At which biaxial strain in the (0001) plane does the mean nearest-neighbour distance of Ge2As2Te5 (P-3m1) come to 2.974 Å, within 0.002 Å? This is answered with rVV10 in the unnamed code. Values can be obtained at -1.2, 0, +1.2 and +2.4 %, but not in between.

At -1.2 %, the first run gives 2.945 Å. The result so far is too low. Since stretching a crystal usually moves its atoms apart, the next setting is 0 %. It gives 2.960 Å.

A straight line through the last two points crosses the target at about +1.1 %. The run at +1.2 %, the nearest setting, gives 2.975 Å. The result is close enough to the target. The search took three runs.